Which of 10 crystals that contain lithium has a density of states near the Fermi level of 0.623 states/eV per atom, within a tolerance of 0.010 states/eV per atom? To answer this, the density of states near the Fermi level of individual candidates is calculated in turn with LDA in Elk 10.4.9. Structural relaxation had been carried out beforehand with PBE, and the resulting structures were used without further change.

The mean atomic mass of each candidate is already known and is listed in the following table.

\begin{tabular}{lrr}
\hline
candidate & structure & mean atomic mass (u) \\
\hline
Li2InTl & F-43m & 83 \\
Li2Be2TeC & P4mm & 29 \\
LiGa2Ni & Heusler & 51 \\
LiCuH2 & P4/mmm & 18 \\
LiPt3 & Cu3Au type & 148 \\
LiGa2Ru & Heusler & 62 \\
LiGa2Pt & Heusler & 85 \\
LiGa2Pd & Heusler & 63 \\
Li2LaPb & Heusler & 90 \\
Li2CdPb & Heusler & 83 \\
\hline
\end{tabular}

The choice of candidates draws on earlier results for crystals that contain lithium, which indicate that a higher mean atomic mass mostly goes together with a higher density of states near the Fermi level.

1. The search begins with LiGa2Pt, for which the calculation gives 0.233 states/eV per atom.
2. This value is too low, so a crystal with a higher mean atomic mass is considered next: LiPt3, whose mean atomic mass is 148 u. It gives 0.620 states/eV per atom.

As this value is within the tolerance of the target, the search is concluded, and this crystal is the one sought.